Goal: a lattice parameter a of 3.142 Å for NbCrN2 (P3m1), within 0.001 Å, by adjusting the share of Nb replaced by Ta. Calculations: r2SCAN, VASP 6.6.1. I have 0, 33.3, 66.7 and 100 % to choose from when setting up runs, and nothing in between.

I started at 66.7 %, which gives 3.150 Å. That is too high, and one run does not show which way to go, so I tried 0 %. It gives 3.154 Å.

That step went the wrong way, so I tried 100 %, on the other side. It gives 3.143 Å. That is close enough to 3.142 Å, so I ended the search here.